# Finding the volume per atom that gives Be (diamond) the wanted pressure

So, for Be (diamond), we're looking for the volume per atom where the pressure comes out at -0.7 GPa, within 0.3 GPa. Each run is an RPBE calculation in the unnamed plane-wave code. Here the choice is fixed in advance: a run is possible at 13.284, 13.888, 14.492, 15.096, 15.7 and 16.304 Å³ and at no other setting.

The first run, at 13.888 Å³, gives 4.0 GPa. We are too high at this point. The physics helps here: a smaller volume means a higher pressure. So we move to 15.096 Å³, and that gives 0.0 GPa. We moved toward the target but fell short. Continuing in the same direction to 15.7 Å³ gives -1.5 GPa. No available setting works. The target of -0.7 GPa lies between the results for 15.096 Å³ and 15.7 Å³, two neighbouring settings, yet both miss the tolerance. Of the two, 15.096 Å³ is closest with 0.0 GPa. Drawing a line between them, we would hit the target near 15.38 Å³.